## Finding the share of Ga replaced by Al at which Ga2CO (R3m) reaches a target lattice parameter c

The task is set for Ga2CO (R3m). At which share of Ga replaced by Al does its lattice parameter c come to 5.459 Å, within 0.010 Å? Calculations with PBE+D3(BJ) in VASP are used to answer this. No settings other than 0, 25, 50, 75 and 100 % can be used for the runs.

A first run at 100 % gives 5.376 Å. Too low a value was returned by the first run. That run had been made at an extreme setting. For this reason the remaining candidates all lie on one side, and 75 % is taken next. The result is 5.465 Å. This lies within the tolerance of the target. The search is finished after two runs.